**On the biaxial strain in the (001) plane at which TiPbO4 (Cmmm) attains a prescribed band gap**

To find the biaxial strain in the (001) plane that brings the band gap of TiPbO4 (Cmmm) to 0.725 eV within 0.010 eV, a series of PBE calculations was run in GPAW. Structural relaxation had been carried out in advance with LDA. Calculations are, however, available only at -1.2, 0, +1.2 and +2.4 %, so the answer must be drawn from these settings alone.

Starting at 0 %, one obtains 0.800 eV. The value exceeds the target. Since one run alone does not reveal the direction of change, a further calculation is performed at −1.2 %, yielding 0.885 eV. A linear estimate from the last two points places the target near +1.1 %, so the next run is at +1.2 %, the closest setting available. It gives 0.719 eV. The result lies within the tolerance, so no further runs are needed.